Question: at which strain along [100] under uniaxial stress does the density of Ti4NbN5 (C2/m) reach 6.029 g/cm³, within 0.005 g/cm³? Calculations with PBE in VASP are used to find out. Calculations are limited to -2, -1, 0, +1 and +2 %.

The first setting tried is +2 %, which gives 5.927 g/cm³. So far the value is too low. Known from physics: stretching a crystal usually lowers its density. Next run uses +1 % and gives 5.953 g/cm³. Straight-line estimate: -1.9 %. The run at -2 %, nearest to it, yields 6.031 g/cm³. Close enough to 6.029 g/cm³. Stopped after three runs.